In this part we want to find which of 12 crystals that contain sulfur has a mean nearest-neighbour distance of 2.63 Å, within 0.01 Å. The mean nearest-neighbour distance is calculated for one candidate at a time with PBEsol+D3 in GPAW.

The table below lists the mean atomic mass of each candidate, which we already know.

```
candidate,mean atomic mass (u)
Mg3ZnS4 (P-43m),33.32
Al2SeS (P-3m1),41.25
Hg4Te2SeS (P-42m),146.07
CdS (P6_3mc),72.23
Ga2SeS (P-6m2),62.62
GaAgSeS (I2_12_12_1),72.16
MgS (rock salt),28.18
ZnIn2S4 (spinel),60.47
ZnS (wurtzite),48.72
Zn2TeS (P3m1),72.60
CaSO4 (F-43m),22.69
In2SeS (R3m),85.17
```

Among crystals that contain sulfur, earlier results show that a larger mean nearest-neighbour distance is mostly found where the mean atomic mass is higher. This guided our choice. The first candidate is CaSO4, and its mean nearest-neighbour distance comes out as 1.60 Å. This is too low, so next we tried a crystal with a higher mean atomic mass: Hg4Te2SeS, whose mean atomic mass is 146.07 u. It gives 2.62 Å. So this is the crystal we were looking for.